**Finding the pressure at which GaB3P2N2 (Amm2) reaches the wanted lattice parameter a**

To see where the lattice parameter a of GaB3P2N2 (Amm2) comes to 3.0431 Å within 0.0010 Å, I varied the pressure and calculated each case with PBEsol in Quantum ESPRESSO 7.5. Runs are possible only at 0, 1.5, 3 and 4.5 GPa.

At 3 GPa, the first result was 3.0500 Å. The last result was too high, and since pressure usually shortens the lattice parameters, 4.5 GPa was the sensible next setting. That run gave 3.0429 Å. This is close enough to 3.0431 Å, and the search ended with that run.